This search runs through 15 boron-doped crystals to find a change in volume per atom of 0.92 %, allowing 0.20 %. Calculations with GFN1-xTB in tblite are done for one crystal at a time.

The table lists the distance to the site's neighbours of each candidate, taken from earlier calculations.

| candidate | crystal structure | defect | mean distance to neighbours (Å) |
|---|---|---|---|
| GeC7 | P-43m | B-doped, cell of 64 atoms | 1.6156 |
| Si2Ge5Sn | P3m1 | B-doped, cell of 32 atoms | 2.2039 |
| SiGe5Sn2 | P3m1 | B-doped, cell of 32 atoms | 2.2544 |
| Si7Sn | P-43m | B-doped, cell of 32 atoms | 2.1210 |
| SiGe | P3m1 | B-doped, cell of 24 atoms | 2.2157 |
| Si7SnC8 | Cm | B-doped, cell of 32 atoms | 2.0212 |
| Ti5WC6 | C2/m | B-doped, cell of 36 atoms | 2.1671 |
| C | Ia-3 | B-doped, cell of 32 atoms | 1.6277 |
| Si3Ge6Sn | Cm | B-doped, cell of 30 atoms | 2.1577 |
| SiC4 | R3m | B-doped, cell of 40 atoms | 1.9166 |
| Sn | diamond | B-doped, cell of 32 atoms | 2.2910 |
| Si7Ge8Sn | Cm | B-doped, cell of 32 atoms | 2.2005 |
| Si3Ge4Sn | Pmm2 | B-doped, cell of 32 atoms | 2.2056 |
| Si3Sn | R3m | B-doped, cell of 28 atoms | 2.1757 |
| Si3Ge2C | P3m1 | B-doped, +2.25% biaxial strain in the (0001) plane, cell of 24 atoms | 2.0306 |

In earlier results for boron-doped crystals, the distance to the site's neighbours and the change in volume per atom mostly move in opposite directions: a larger distance to the site's neighbours comes with a smaller change in volume per atom. The search uses this. The first candidate is B-doped Si3Ge6Sn. Its change in volume per atom comes out as -3.26 %. A value below the target calls for a smaller distance to the site's neighbours. The choice is B-doped C, whose distance to the site's neighbours is 1.6277 Å, and its result is 0.86 %. The search is complete. This crystal is the one that was looked for.